Finding a crystal with a given electron affinity among films with (110) faces that contain selenium

The question was which of 10 films with (110) faces that contain selenium reaches an electron affinity of 4.636 eV within 0.100 eV, and we answered it by calculating one candidate at a time with HSE06@PBE in GPAW 26.7.0. Each structure was first relaxed with PBE, and these calculations started from the result.

The band gap of every candidate is available from earlier calculations and is collected here.

```
candidate      crystal structure                     film  band gap (eV)
Si4SeO7(110)                   –  12 Å, Se at the surface          3.830
PbSe(110)              rock salt                   13.1 Å          1.396
CaSeO3(110)                 Pnma                    5.2 Å          6.007
SnSe2(110)                 I-42d                    8.9 Å          2.172
BaSe(110)              rock salt                   18.9 Å          2.471
Hg3Te2Se(110)                  –  14 Å, Se at the surface          0.499
Hg3TeSe2(110)                  –   7 Å, Se at the surface          0.985
NaAgSe(110)                    –  10 Å, Ag at the surface          1.344
In2Se3(110)                 Imm2                   11.6 Å          2.024
Pb2SeS(110)               P4/mmm                    9.2 Å          1.254
```

Since films with (110) faces that contain selenium with a larger band gap have mostly shown a smaller electron affinity in earlier results, the candidates are chosen with this in mind.

We started with CaSeO3(110), which gives 1.364 eV. This is too low, so we turned to a crystal with a smaller band gap: In2Se3(110), whose band gap is 2.024 eV, gives 4.609 eV. This is within the tolerance, so the crystal sought has been found after two runs.